Screening crystals that contain phosphorus for a given minimum direct gap

Which of 15 crystals that contain phosphorus has a minimum direct gap of 1.6 eV, within 0.1 eV? Candidates are calculated one at a time with WC in FLEUR. The calculations used crystal structures relaxed with r2SCAN.

The following table gives the known mean atomic mass of every candidate.

```
candidate	mean atomic mass (u)
GaAlP2 (P-4m2)	39.7
CaBe2P2 (P-3m1)	24.0
Ga4AsP3 (P-43m)	55.8
BP (wurtzite)	20.9
Ba2AuP (Heusler)	125.7
Zn2Ge2AsP3 (C2)	55.5
Al2GaP3 (P3m1)	36.1
RbPF6 (R-3)	28.8
Lu2BeP2S (P-6m2)	75.5
BP (zinc blende)	20.9
KSnP (P6_3mc)	62.9
AlIn4P5 (I-4m2)	64.1
SrCdSn2P4 (I-4)	70.2
Sr2AuP (Heusler)	100.8
AlInAsP (R3m)	61.9
```

The choice was guided by earlier results for crystals that contain phosphorus, in which a higher mean atomic mass mostly comes with a smaller minimum direct gap. The first calculation is for SrCdSn2P4 and gives 0.2 eV. Too low a value calls for a lower mean atomic mass. The next candidate, GaAlP2 with 39.7 u, gives 1.6 eV. This is the crystal being searched for, and the search ends after two runs.